Using RPBE in VASP, I calculated the mean nearest-neighbour distance for one candidate at a time, to find which of 12 crystals that contain zirconium reaches 1.95 Å within 0.04 Å. For all candidates the mean atomic mass was already available, as follows:

| candidate | structure | mean atomic mass (u) |
|---|---|---|
| ZrGe | NiAs type | 81.9 |
| ZrRu | CsCl type | 96.1 |
| ZrHf2TiN4 | I-4m2 | 69.0 |
| ZrHf2TaN4 | I-4m2 | 85.6 |
| ZrN | rock salt | 52.6 |
| ZrSi2N4 | I-42d | 29.1 |
| ZrHfN2 | P-6m2 | 74.4 |
| ZrHfPb2O6 | P4mm | 78.0 |
| ZrC | rock salt | 51.6 |
| ZrTi2VSi2Ge2 | Pmm2 | 54.9 |
| ZrHfGeSnO8 | I-4 | 49.1 |
| ZrHf | Cmmm | 134.9 |

Earlier results for crystals that contain zirconium show that those with a higher mean atomic mass mostly have a larger mean nearest-neighbour distance. I used this to guide the choice of candidates. The search began with ZrC, which gave 2.37 Å. That is too high, so I took a crystal with a lower mean atomic mass next: ZrSi2N4, with a mean atomic mass of 29.1 u. It gave 1.81 Å. As the value was too low, I moved to ZrHfGeSnO8, whose mean atomic mass of 49.1 u is higher. It gave 1.96 Å. This is the crystal sought. The search took three runs in total.